## Searching crystals that contain tin for a target band gap

We calculate the band gap of 9 crystals that contain tin one after another, with LDA in VASP 6.6.1, until one lands within 0.070 eV of 0.561 eV. Structure relaxation precedes these calculations and uses PBEsol.

For every candidate, the mean atomic mass is known in advance:

```
candidate    structure  mean atomic mass (u)
SnPbSeO2          I4mm                 87.38
SnS               Pnma                 75.38
CdAu2Sn          F-43m                156.26
GeSn6C5             R3                 70.41
SnC2O6              C2                 26.53
Sn3CO8              C2                 41.34
Li2CdSnS4       Pmn2_1                 46.66
Ge2SnN4         P2_1/m                 45.71
Ni2CuAg3Sn2         Pm                 92.75
```

In crystals that contain tin, a higher mean atomic mass usually comes with a smaller band gap, according to earlier results. The search relies on this.

1. We start with SnPbSeO2. Its band gap comes out as 0.000 eV.
2. The result falls short of the target. We move to a lower mean atomic mass and pick SnS (75.38 u), which gives 0.590 eV.

This is the crystal sought. The search takes two runs in all.